The pressure is sought at which TiCoGe (P-62m) has a lattice parameter c of 3.7069 Å (tolerance 0.0030 Å). Runs are done with PBEsol in VASP 6.6.1. Calculations are restricted to the settings 0, 2.5, 5 and 10 GPa.

A first run at 0 GPa gives a value of 3.7200 Å. The result so far is too high, and pressure usually shortens the lattice parameters. On that basis the search continues with 5 GPa, which returns 3.6916 Å. By a linear estimate the target lies at about 2.3 GPa. The nearest setting, 2.5 GPa, is run next and gives 3.7055 Å. This is within tolerance of the target, and the search ends.